Calculations with PET-MAD-S 1.6 in UPET 0.3.1 are run on one candidate at a time to find which of 15 crystals of space group P-3m1 has a Debye temperature of 380.59 K, within 20.00 K. Below is the volume per atom of each candidate, taken from earlier calculations.

```
candidate	volume per atom (Å³)
Ti3Al2Mo3C4	12.420
HfTiN2	10.596
AlAuSn2	23.058
YAl2N3	10.321
Ca2MgF6	12.301
RbLi2Au3	23.265
CdAuSn2	25.119
CaCd2P2	22.439
Ag3Bi2PSe6	23.273
Zr2MoN3	11.454
SrCaCu2P2	19.465
CaCd2Sb2	28.916
LiLaCu2P2	16.150
CaCd2As2	24.211
Mg2PbSe3	23.406
```

Among crystals of space group P-3m1, a larger volume per atom has mostly gone with a lower Debye temperature in earlier results. The choice follows this. A first calculation, for AlAuSn2, gives 194.58 K. The last result is too low, so a crystal with a smaller volume per atom comes next: LiLaCu2P2, at 16.150 Å³. It gives 370.88 K. The result is close enough to the target, and the search among crystals stops here.